**Screening crystals of space group C2/m by their minimum direct gap**

Here is our question. Which of 8 crystals of space group C2/m has a minimum direct gap of 3.0 eV, within 0.1 eV? We calculate the minimum direct gap for one candidate at a time, using PBEsol in VASP. Before we start, let us look at what is known. Earlier calculations provide the formation energy of each candidate. The table lists them.

```
candidate   formation energy (eV/atom)
Pb7Se5S2                         −0.54
ScAlBi2O6                        −2.19
Pb3Te2Se                         −0.42
NaSc2AgO4                        −2.58
ZrSi2GeO8                        −2.59
Mg2Bi2O7                         −1.45
Sc2Se3                           −1.66
NaTlSb2Te4                       −0.32
```

Here is a useful pattern from earlier results. Among crystals of space group C2/m, the minimum direct gap is mostly smaller when the formation energy is higher. This guides the search.

First we calculate NaSc2AgO4. The result is 2.8 eV. This falls short of the target. Next we look for a lower formation energy. We take ZrSi2GeO8, whose formation energy is −2.59 eV/atom. It yields 3.0 eV. This crystal fits. The search is over.